The goal is a lattice parameter b of 3.6263 Å for NiPt3Si4 (Pm), with a tolerance of 0.0040 Å, and the setting we vary is the share of Si replaced by Sb. Each run is a PET-OMat-S calculation in UPET. Runs exist for 0, 6.25, 12.5 and 25 %. Those are the only settings we can pick from.

Starting at 0 %, the result is 3.5734 Å. So the opening run was at the edge of the range, and it gave too low a value. There is no room to go further out, which means every remaining candidate is on one side. We take 12.5 % next and get 3.6269 Å. Since this is within the tolerance of the target value, there is no need for another run.